Our aim is to find the pressure at which Nb2AlC (P6_3/mmc) has a mean nearest-neighbour distance of 2.3268 Å, within 0.0010 Å. To this end we carry out a series of PBEsol calculations in GPAW. In answering this, we are restricted to the settings at which a run can be made, namely 0, 2, 4 and 6 GPa.

At 0 GPa, the first calculation gives a value of 2.3379 Å. So far the result is too high. Physics tells us that pressure usually brings the atoms closer together, and following that hint we move to 4 GPa, where the value comes out at 2.3242 Å. With the target enclosed by the runs at 0 GPa and 4 GPa, we choose 2 GPa, which lies between them, and the calculation gives 2.3309 Å. Between the neighbouring settings 2 GPa and 4 GPa the result passes through the target of 2.3268 Å, but neither of them lands within the tolerance. The best we can offer is 4 GPa, at 2.3242 Å. A straight line through the two results suggests that the target corresponds to roughly 3.2 GPa.